Adjusting pressure to reach a target volume per atom for ScAlO3 (I4/mcm)

Calculations with PBEsol in VASP 6.6.1 are used to find the pressure that gives ScAlO3 (I4/mcm) a volume per atom of 9.025 Å³, with a tolerance of 0.030 Å³. Runs are available at 0, 4, 8 and 16 GPa and at no intermediate or further settings.

A first run at 0 GPa results in 9.334 Å³.

It is known that pressure lowers the volume per atom. With the current value too high, this points to 8 GPa as the next setting. The run gave 9.005 Å³.

This meets the target within the tolerance. The search stops here, with two runs made in total.